This search looked for the strain along [100] under uniaxial stress at which BiFeO3 (P4mm) had a volume per atom of 12.90 Å³, within 0.01 Å³. All runs used r2SCAN+rVV10 in VASP. Runs could be carried out only at -1.5, 0, +1.5 and +3 %.

The search began with a run at +3 % and a result of 13.04 Å³. The value at that point was too high. Since stretching a crystal usually gives it more volume, the next run used 0 %, which gave 12.94 Å³. The last two runs, joined by a straight line, pointed to about -1.2 %. The next run was therefore made at -1.5 %, the nearest available setting, and gave 12.90 Å³. This was close enough to the target, and we stopped the search at that point.

For reference, the runs described above are given below in the order in which they were performed.

<table>
<tr><th>strain (%)</th><th>volume per atom (Å³)</th></tr>
<tr><td>3</td><td>13.04</td></tr>
<tr><td>0</td><td>12.94</td></tr>
<tr><td>-1.5</td><td>12.90</td></tr>
</table>